## Searching crystals that contain strontium for a wanted formation energy

Among 11 crystals that contain strontium, which one reaches a formation energy of -2.657 eV/atom within 0.100 eV/atom? The formation energy is calculated for a single candidate at a time, using MACE-MPA-0 in MACE. The table below gives the mean nearest-neighbour distance for each candidate, as obtained in earlier calculations.

| candidate | structure | mean nearest-neighbour distance (Å) |
|---|---|---|
| SrBi2O6 | P-31m | 2.20 |
| SrHfZnCd3Sb4 | Pm | 2.92 |
| SrLaTi2O6 | I-42m | 2.11 |
| Sr2ZrRuO6 | I4/m | 2.15 |
| Sr2ZrTiO6 | Amm2 | 2.12 |
| SrHf3O6 | R32 | 2.10 |
| SrSi2 | CdI2 type | 2.67 |
| SrAl2SnO6 | P4/mmm | 2.03 |
| SrIr2 | cubic Laves | 2.90 |
| Ba2SrHf3O9 | Pmm2 | 2.25 |
| SrZrSO2 | P4/mmm | 2.37 |

Previous results for crystals that contain strontium point to a simple trend, in which those with a larger mean nearest-neighbour distance mostly also have a higher formation energy. The choice of candidates follows this trend.

For the first candidate, SrIr2, the calculation gives -0.266 eV/atom. The value is too high. Ba2SrHf3O9 has a smaller mean nearest-neighbour distance, namely 2.25 Å, so it comes next, giving -3.526 eV/atom. The straight line through the last two results meets the target at a mean nearest-neighbour distance of about 2.42 Å, so SrZrSO2, with 2.37 Å, comes next. It gives -2.729 eV/atom. The value agrees with the target within the tolerance, and the search is complete after three runs.